**Finding the strain along [100] under uniaxial stress that gives Ba2Sn3PbO9 (P4/mmm) its target density**

Task for Ba2Sn3PbO9 (P4/mmm): tune the strain along [100] under uniaxial stress until the density hits 7.54 g/cm³, within 0.01 g/cm³. All runs use PBE in VASP 6.6.1. The only settings we can calculate are 0, +1, +2 and +3 %.

We begin with +3 %, which yields 7.42 g/cm³.

The value so far is too low. Since stretching a crystal usually lowers its density, the next run moves to +1 %, which gives 7.50 g/cm³.

From the last two runs a straight line gives roughly 0.0 %. We take 0 % as the nearest setting. Result: 7.54 g/cm³.

That is within the tolerance. The search takes three runs in total.